### Finding the biaxial strain in the (0001) plane that gives Sr2NCl (R-3m) a chosen minimum optical phonon frequency

For Sr2NCl (R-3m), the minimum optical phonon frequency depends on the biaxial strain in the (0001) plane. We look for the setting that gives 115.3 cm⁻¹, within 0.3 cm⁻¹, using PBEsol in SIESTA 5.4.2. Runs can only be made at -2, -1, 0, +1 and +2 %.

A first calculation at 0 % gives 112.7 cm⁻¹. Too low. Since one run gives no direction, the next run is at +2 %, and it yields 107.6 cm⁻¹. From the last two points, a straight line predicts the target at roughly -1.0 %. At -1 %, the nearest available setting, we get 115.2 cm⁻¹. The result lies within the tolerance, so no further runs are needed.

The table below lists every run described above, in the order in which it was made.

```
strain (%)  min. optical phonon at Γ (cm⁻¹)
0                                     112.7
2                                     107.6
-1                                    115.2
```